Calculations with PBE0@PBE in GPAW determine at which thickness of a hydrogen-capped film with (110) faces the ionisation energy of SiGe (zinc blende) comes to 5.13 eV within 0.02 eV. The crystal structures come from a prior relaxation with PBEsol. The available settings are limited to 3.9, 7.8, 11.8 and 15.7 Å.

The search begins at 7.8 Å, which gives 5.26 eV. The result lies above the target, so we probe 11.8 Å to see which way the value moves. This run gives 5.14 eV. This lies within the tolerance of the target, and the search ends here.